### KYAg10 (P6/mmm): reaching a target density by varying the strain along [1-100] under uniaxial stress

The question here is at which strain along [1-100] under uniaxial stress the density of KYAg10 (P6/mmm) comes to 8.232 g/cm³, to within 0.005 g/cm³. Calculations with PBEsol in VASP are used to find it. Keep in mind that runs are possible at -1.6, -0.8, 0, +0.8 and +1.6 % and at no other settings.

A first run at 0 % gives a value of 8.263 g/cm³. The result is too high. Physics helps with the next choice here: stretching a crystal usually lowers its density. Following this, we move to +1.6 %, which gives 8.217 g/cm³. By a linear estimate through the last two runs, the target lies near +1.08 %. The run at +0.8 %, the nearest available setting, gives 8.241 g/cm³. Between +0.8 % and +1.6 % there is no further setting to try, and the target of 8.232 g/cm³ sits between their results without either one being close enough. We therefore report +0.8 %, whose result of 8.241 g/cm³ is the closer one. If the value changed linearly between the two, the target would be reached at about +1.10 %.